**A wanted band gap sought among sheets that contain copper**

Calculations with r2SCAN+D3(BJ) in the unnamed plane-wave code are made for one candidate at a time, to find which of 8 sheets that contain copper has a band gap of 1.0 eV within 0.1 eV. Earlier calculations give the following values of the mean nearest-neighbour distance for the candidates.

```
candidate	form	mean nearest-neighbour distance (Å)
CuTe	4 layers	2.583
Cu2Bi2SeSO2	3 layers	2.328
Cu2SO4	single layer	1.586
Cu2WP2Cl2	single layer	2.266
CuSnO2	2 layers	1.996
Ca2CuBr2O2	2 layers	2.375
Cu2WS4	4 layers	2.251
CuCl2	3 layers	2.277
```

It is known from earlier results for sheets that contain copper that the band gap is mostly smaller when the mean nearest-neighbour distance is larger. The search is directed accordingly.

A band gap of 1.6 eV is obtained for the first candidate, Cu2WS4. The result exceeds the target, and a candidate with a larger mean nearest-neighbour distance is therefore chosen, namely Cu2Bi2SeSO2 (2.328 Å). It yields 0.0 eV. From a linear estimate through the last two results, the target corresponds to a mean nearest-neighbour distance of about 2.280 Å. The closest remaining candidate is CuCl2, with 2.277 Å, which yields 0.7 eV. Too low a value is obtained, so the search moves to a smaller mean nearest-neighbour distance. For Cu2WP2Cl2, with 2.266 Å, the result is 0.9 eV. This crystal is therefore the one sought, and the search is ended.